# A target maximum atomic spin moment among crystals of space group C2/m that contain tellurium

Using VASP with PBEsol, maximum atomic spin moment is calculated candidate by candidate to find which of 8 crystals of space group C2/m that contain tellurium reaches 2.082 μB within 0.070 μB. From earlier calculations, the density of states near the Fermi level of every candidate is already known and is given in the following table.

```
candidate   DOS within 0.2 eV of the Fermi level (states/eV per atom)
VCr2Te4                                                         0.602
VBiTe4                                                          0.828
MnCr2Te4                                                        0.518
V2TeSe                                                          1.064
VPt2Te2Se4                                                      0.556
Fe3Te4                                                          0.806
Cr3Te4                                                          0.433
LiFeAgTe2                                                       0.924
```

Guided by earlier results for crystals of space group C2/m that contain tellurium, in which a higher density of states near the Fermi level mostly accompanies a smaller maximum atomic spin moment, the search picks candidates accordingly.

1. First in line is VBiTe4, with a maximum atomic spin moment of 1.439 μB.
2. Since the value is too low, VCr2Te4 is tried next, having a lower density of states near the Fermi level of 0.602 states/eV per atom. It yields 2.933 μB.
3. Next comes Fe3Te4, whose density of states near the Fermi level of 0.806 states/eV per atom is closest to the linear estimate of 0.731 states/eV per atom. Its result is 2.065 μB.

Since this agrees with the target of 2.082 μB, the search ends with this crystal.